Question: at which biaxial strain in the (010) plane does the volume per atom of FeWSn2 (P2_1) reach 17.905 Å³, within 0.030 Å³? Calculations with PBEsol in SIESTA 5.4.2 are used to answer it. Only the settings 0, +0.8, +1.6 and +2.4 % are accessible to the calculations.

Starting point: 0 %, with a result of 17.591 Å³. So far the result is too low. It is known that stretching a crystal usually gives it more volume. The next setting is therefore +0.8 %, and it yields 17.757 Å³. Fitting a straight line to the last two results puts the target near +1.51 %. The run is made at +1.6 %, the nearest available setting, and gives 17.926 Å³. This is within the tolerance of the target, and the search stops after three runs.